Using PBE0 in the unnamed plane-wave code, candidates from 11 crystals with the cubic perovskite structure are calculated one after another until one has a band gap of 7.09 eV, within 0.30 eV.

The mean atomic mass of each candidate is already known:

\begin{tabular}{lr}
\hline
candidate & mean atomic mass (u) \\
\hline
CsPbF3 & 79.42 \\
BaSnO3 & 60.81 \\
CsPbCl3 & 89.29 \\
CsHgBr3 & 114.64 \\
KNiF3 & 30.96 \\
RbZnF3 & 41.57 \\
BaLiF3 & 40.25 \\
CsPbBr3 & 115.96 \\
KMgF3 & 24.08 \\
CsSnI3 & 126.46 \\
BaZrO3 & 55.31 \\
\hline
\end{tabular}

Earlier results for crystals with the cubic perovskite structure show that those with a higher mean atomic mass mostly have a smaller band gap. This guides the choice here.

For CsPbCl3, the first candidate, the result is 3.25 eV. Too low, so next is RbZnF3, with its lower mean atomic mass (41.57 u). It comes out at 7.02 eV. That matches the target of 7.09 eV, so this is the crystal sought. The search ends after two runs.